## Finding the right biaxial strain in the (001) plane for a chosen band gap in SiO2 (rutile)

The aim is to find the biaxial strain in the (001) plane that gives SiO2 (rutile) a band gap of 5.209 eV, within 0.030 eV. This is worked out with a series of calculations using PBE+D4 in VASP 6.6.1. Runs are possible at 0, +0.8, +1.6 and +2.4 %, and at no other settings.

At 0 %, the first calculation comes out at 5.282 eV. The opening run sat at one end of the range of settings, and its value was too high. With only one direction left to explore, we move to +1.6 %, which produces 5.032 eV. A straight line through the last two runs reaches the target at about +0.47 %. The nearest available setting is +0.8 %, which gives 5.152 eV. No setting hits the target. The target of 5.209 eV lies between the results for 0 % and +0.8 %, two neighbouring settings, yet neither comes within the tolerance. The closest is +0.8 %, at 5.152 eV. A straight line between the two results would reach the target at about +0.45 %.